## Finding the strain along [0001] under uniaxial stress that gives MgZn2CdO4 (R3m) a prescribed volume per atom

The question to be answered is at which strain along [0001] under uniaxial stress the volume per atom of MgZn2CdO4 (R3m) reaches 12.74 Å³, within 0.01 Å³. It is answered by calculations with PBEsol in VASP. Only a limited set of settings is available for the calculations, namely -2, -1, 0, +1 and +2 %.

First, the calculation is carried out at 0 %. The result is 12.84 Å³. It is known that stretching a crystal usually gives it more volume. With the current value too high, the setting is therefore moved to −1 %, and 12.79 Å³ is obtained. Drawing a straight line through the two most recent results places the target at about −2.0 %. The calculation is carried out at −2 %, the setting closest to this, giving 12.75 Å³. Since this lies within the tolerance, no further run is needed.

The table below lists the runs described above, in the order in which they were performed.

```
strain (%)  volume per atom (Å³)
0                          12.84
−1                         12.79
−2                         12.75
```